For NbSe2 (single layer), the biaxial strain in its plane is varied until the mean nearest-neighbour distance reaches 2.6301 Å within 0.0020 Å. Each run is a PBE calculation in VASP 6.6.1. At present, the runs are limited to -2.4, -1.2, 0, +1.2 and +2.4 %.

The first run, at +1.2 %, gives 2.6252 Å.

So far the result is too low, and stretching a crystal usually moves its atoms apart. This points to +2.4 % as the next setting. It gives 2.6359 Å. The search ends without a match. Results for the neighbouring settings +1.2 % and +2.4 % enclose the target of 2.6301 Å, yet both fall outside the tolerance. Of the two, +1.2 % comes closest, at 2.6252 Å. Linear interpolation places the target at about +1.7 %.